Screening crystals of space group I-42m for a target formation energy

Among 12 crystals of space group I-42m, one with a formation energy of −2.717 eV/atom ± 0.100 eV/atom is sought. Each candidate is calculated in turn, using MACE-MPA-0+D3(BJ) in MACE 0.3.16. The mean atomic mass of each candidate is already known:

| candidate | mean atomic mass (u) |
|---|---|
| LuYAl2O6 | 41.4 |
| BaZrAl2O6 | 37.9 |
| TiTa2SnO8 | 54.7 |
| Li2HgSiTe4 | 94.1 |
| SiGe3S8 | 41.9 |
| RbZr2InO6 | 47.9 |
| NaLaHf2O6 | 61.5 |
| AlCd2AuTe4 | 119.9 |
| Zr3GeO8 | 39.5 |
| Au2HgSiTe4 | 141.6 |
| LaTiAl2O6 | 33.7 |
| Zr3TiO8 | 37.5 |

Earlier results for crystals of space group I-42m show that those with a higher mean atomic mass mostly have a higher formation energy. This guides the choice of candidates.

Candidate 1, Zr3TiO8: formation energy −3.477 eV/atom. The value is too low. TiTa2SnO8, with a higher mean atomic mass of 54.7 u, comes next and gives −2.655 eV/atom. With a target of −2.717 eV/atom, this crystal meets the criterion, and no further crystals are needed.